Using VASP 6.6.1 with rev-vdW-DF2, several runs were made to find the strain along [1-100] under uniaxial stress at which Bi4As2Se3 (P-3m1) has a uniaxial stress of 0.53 GPa, allowing a difference of 0.10 GPa. Only a fixed set of settings is available for the runs, namely -1.5, -0.75, +0.75 and +1.5 %.

Starting at -1.5 %, the calculated value is -1.09 GPa. At this stage the value is too low. Since more stretching needs more tensile stress, the search moved to -0.75 %, and the calculation there gave -0.54 GPa. From the last two runs, a straight line would reach the target near +0.71 %. Since the nearest available setting is +0.75 %, the next run uses it and gives 0.54 GPa. With this value inside the tolerance, the search is finished.